Search among crystals of space group P3m1 for a given effective hole mass

Candidates are 12 crystals of space group P3m1. Want effective hole mass at 0.34 mₑ, within 0.01 mₑ. r2SCAN in VASP 6.6.1, one at a time.

Below is the band gap for every candidate, taken from earlier calculations.

| candidate | band gap (eV) |
|---|---|
| AlIn5As2P4 | 0.915 |
| CsKSn2P2 | 0.982 |
| MgCd7Se8 | 1.223 |
| MgBeCd2S4 | 2.243 |
| Al2In6AsP7 | 1.449 |
| Si3Ge2Sn | 0.446 |
| Mg6TeSe3S2 | 1.976 |
| Al5BN6 | 4.693 |
| Zn2CdSe3 | 1.310 |
| Y2AlInN4 | 1.487 |
| Ca2Mg4Bi3P | 0.957 |
| MgZnTeSe | 1.003 |

We pick using a trend seen before in crystals of space group P3m1. Those with a larger band gap mostly have a larger effective hole mass. The trend is not assumed beyond crystals of space group P3m1. First calculation, AlIn5As2P4: 0.22 mₑ. This is below the target, so a crystal with a larger band gap is next: Y2AlInN4, with 1.487 eV. It gives 0.48 mₑ. From the last two results, a straight line points to a band gap of about 1.179 eV. Ran MgCd7Se8 (1.223 eV): 0.34 mₑ. This is the crystal we were looking for. The search ends.